Question: at which pressure does the lattice parameter b of GaCuCl4 (Cmmm) come to 8.47 Å, within 0.02 Å? I answer it with PBEsol calculations in Quantum ESPRESSO. I can only run the calculation at 2, 4, 6 and 8 GPa.

At 6 GPa the result is 8.14 Å.

So far the result is too low. I know that pressure usually shortens the lattice parameters. That points to 2 GPa, and there I got 8.46 Å. That is within the tolerance, so I stop here.